### Locating a required maximum zone-centre phonon frequency without LO shift among crystals of space group P-4m2 that contain carbon

Among 10 crystals of space group P-4m2 that contain carbon, a crystal with a maximum zone-centre phonon frequency without LO shift of 548.01 cm⁻¹, within 9.00 cm⁻¹, is sought. Candidates are calculated one after another with MACE-MPA-0, using MACE.

Values of the bulk modulus from earlier calculations are available for all candidates and are collected below.

```
candidate    bulk modulus (GPa)
VWC2                      187.3
GeSn2C                     77.6
MoSiC2                    153.5
Mg2Co3Cu3C2               160.5
WSiC2                     198.6
Mg2Co3Pd3C2               142.0
Mg2Co3Ni3C2               159.4
ZrSnC2                    100.9
TaSiC2                    153.8
NbSi3C4                   179.4
```

In earlier results for crystals of space group P-4m2 that contain carbon, the maximum zone-centre phonon frequencies without LO shift and bulk moduli mostly rise together: a higher bulk modulus goes with a higher maximum zone-centre phonon frequency without LO shift. The search draws on this. For Mg2Co3Pd3C2, the first candidate, the result is 481.67 cm⁻¹. Because the result lies below the target, the choice falls on a crystal with a higher bulk modulus, namely Mg2Co3Cu3C2 (160.5 GPa). The calculated value is 526.10 cm⁻¹. On a linear estimate from the last two results, the target corresponds to a bulk modulus of about 169.6 GPa. The nearest remaining candidate is NbSi3C4, with 179.4 GPa. It gives 732.72 cm⁻¹. The search was closed after three runs. The range in which the sought bulk modulus should lie, 160.5 GPa to 179.4 GPa, was inferred from the accumulated results and the guiding rule. No untried candidate falls within it. The closest result was 526.10 cm⁻¹, obtained for Mg2Co3Cu3C2.